### Finding the biaxial strain in the (100) plane that gives HfTiCN (P4/mmm) a target density

For HfTiCN (P4/mmm), we search for the biaxial strain in the (100) plane that gives a density of 10.001 g/cm³ within 0.020 g/cm³, using PBEsol in VASP 6.6.1. A run is possible at -2.4, -1.6, -0.8 and 0 %, and at no setting in between or beyond.

A first run at 0 % returns 9.657 g/cm³. The value so far is too low. Since stretching a crystal usually lowers its density, the search moves to -0.8 %, which gives 9.770 g/cm³. The last two runs, joined by a straight line, point to about -2.44 %. The closest available setting, -2.4 %, gives 9.998 g/cm³. That matches the target of 10.001 g/cm³ within the tolerance, and the search ends after three runs.